Using PBEsol+D3 in SIESTA, we calculate the volume per atom of candidates from a set of 10 crystals that contain calcium, one at a time, until one lies within 0.600 Å³ of 13.255 Å³. Each candidate comes with a known mean atomic mass, listed below.

| candidate | mean atomic mass (u) |
|---|---|
| CaSi2O5 (C2/c) | 22 |
| CaH2 (fluorite) | 14 |
| Ca2AsBr (R-3m) | 59 |
| Ca2ZnN2 (I4/mmm) | 35 |
| Ca2AsCl (R-3m) | 48 |
| Ca6GeSnO2 (Fm-3m) | 46 |
| K2CaC2O6 (R-3m) | 22 |
| Ca4H7F (P-43m) | 16 |
| Ca2AsI (R-3m) | 70 |
| Ca2AuSb (Heusler) | 100 |

For crystals that contain calcium, earlier results suggest that the mean atomic mass and the volume per atom rise together: a higher mean atomic mass mostly means a larger volume per atom. The choice of candidate follows this rule.

We start with Ca2AuSb, which gives 24.945 Å³.

The value is above the target, so we go to a lower mean atomic mass. Ca2AsBr, with 59 u, gives 26.474 Å³.

The result for Ca2AsBr breaks the rule of thumb, a reminder that the mean atomic mass is not the only factor. The search continues. Since the result is too high, the next candidate should have a lower mean atomic mass. We take CaH2 (14 u) and get 12.578 Å³.

Fitting a straight line to the last two results gives a mean atomic mass of about 16 u. The best match left is Ca4H7F (16 u), which comes out at 12.691 Å³.

This is the one we were looking for, found after four runs.